Target: a work function of 4.692 eV, within 0.040 eV. Candidates: 12 films that contain silicon. Method: PBEsol in GPAW 26.7.0, one candidate at a time.

Below is the mean nearest-neighbour distance for each candidate. These values come from earlier calculations.

```
candidate          crystal structure                     film  mean nearest-neighbour distance (Å)
TiMoSi2(100)                  P2_1/m                    9.7 Å                                2.501
Mn2Co2SiGe(11-20)              P-6m2                    4.0 Å                                2.427
Ta3SiAs2P3(100)                    –  12 Å, Si at the surface                                2.517
SiGeC(11-20)                    P3m1                    5.0 Å                                1.962
CoPtSiGe(001)                   P2_1                   11.0 Å                                2.359
WSi2(001)                          –   8 Å, Si at the surface                                2.555
Ta2NbSi2Ge4(001)                C222                   13.4 Å                                2.612
Sr5Ga2Si8(001)                     –   8 Å, Ga at the surface                                2.663
GeSiC2(11-20)                    R3m                    9.5 Å                                1.711
TaW3Si8(001)                    C2/m                    7.9 Å                                2.537
ZrTiSi2(100)                  Pmn2_1                    5.5 Å                                2.487
ZrTaSi4(110)                    F222                    8.5 Å                                2.546
```

The choice follows a trend seen in earlier results for films that contain silicon. When the mean nearest-neighbour distance is larger, the work function is mostly smaller.

First candidate: CoPtSiGe(001). Result: 5.176 eV.

Too high. We pick a candidate with a larger mean nearest-neighbour distance, Ta2NbSi2Ge4(001) (2.612 Å). The result is 4.375 eV.

Linear estimate: a mean nearest-neighbour distance of about 2.512 Å. Nearest remaining candidate: Ta3SiAs2P3(100) (2.517 Å). Result: 4.490 eV.

A linear estimate from the last two results gives a mean nearest-neighbour distance of about 2.350 Å. The closest remaining candidate is Mn2Co2SiGe(11-20), at 2.427 Å. The result is 4.698 eV.

This is the one that was looked for. The search stops after four runs.